The aim is to find, by calculation with PBEsol in VASP 6.6.1, the biaxial strain in the (0001) plane for which the mean nearest-neighbour distance of Si3Ge3N8 (P-6) equals 1.7653 Å within 0.0020 Å. Calculations are available at -2, -1, 0, +1 and +2 % and at no other settings.

The first run, at +2 %, gives 1.7830 Å. The value so far is too high. Since stretching a crystal usually moves its atoms apart, the next setting is +1 %, which gives 1.7741 Å.

Drawing a straight line through the two latest points, one expects the target at roughly 0.0 %. At 0 %, the nearest setting available, the calculation gives 1.7657 Å. Since this falls within the tolerance, the search is complete.